To find the biaxial strain in the (001) plane at which InTe (rock salt) attains a density of 6.951 g/cm³, within 0.020 g/cm³, we performed a series of PBEsol calculations with CP2K 2026.2. Since runs are possible only at -3.6, -2.4, -1.2 and 0 %, the answer is restricted to these values.

Starting at 0 %, we obtain 6.793 g/cm³. It is known that stretching a crystal usually lowers its density. As the current result was too low, this pointed to −2.4 % as the next setting, and the run there gave 7.020 g/cm³.

Drawing a straight line through the last two points suggests that the target is reached at roughly −1.7 %. At the nearest available setting, −1.2 %, the calculation yields 6.910 g/cm³. The search closed without success. Of the two adjacent settings −2.4 % and −1.2 %, whose results enclose the target of 6.951 g/cm³, −1.2 % comes nearer with 6.910 g/cm³, but still lies outside the tolerance, as does the other. Interpolating linearly between them gives about −1.6 % for the target.